## Finding the biaxial strain in the (001) plane at which La2AlFeO6 (C2/m) reaches a given mean nearest-neighbour distance

Consider La2AlFeO6 (C2/m). Calculations with MACE-MPA-0 in MACE are used to find the biaxial strain in the (001) plane at which its mean nearest-neighbour distance equals 2.0467 Å, to within 0.0008 Å. Runs are available only at 0, +1, +2 and +3 %, and no intermediate settings may be used.

The first run, at 0 %, gives 2.0307 Å. At this stage the value is too low. It is known that stretching a crystal usually moves its atoms apart, and so the setting +2 % should bring the value closer to the target. The run gives 2.0416 Å. The straight line through the two latest runs meets the target at about +2.9 %. Taking the nearest available setting, +3 %, we find 2.0469 Å. The result is within the tolerance of the target, so we stop here, having made three runs.

The following table brings the runs together in the order in which they were made, so the steps of the exercise can be followed at a glance.

\begin{tabular}{lr}
\hline
strain (\%) & mean nearest-neighbour distance (Å) \\
\hline
0 & 2.0307 \\
2 & 2.0416 \\
3 & 2.0469 \\
\hline
\end{tabular}